**Which biaxial strain in the (0001) plane gives SiGe5 (P3m1) the density I want**

I wanted the biaxial strain in the (0001) plane at which SiGe5 (P3m1) has a density of 4.994 g/cm³, to within 0.020 g/cm³. To find it, I ran PBEsol in GPAW 26.7.0. The only settings available for runs are -2, -1, 0, +1 and +2 %.

The first run, at 0 %, gives 4.826 g/cm³. The result so far is too low. Since stretching a crystal usually lowers its density, I moved to −2 %, which gives 4.983 g/cm³. The target of 4.994 g/cm³ is met within the tolerance, and the search stops.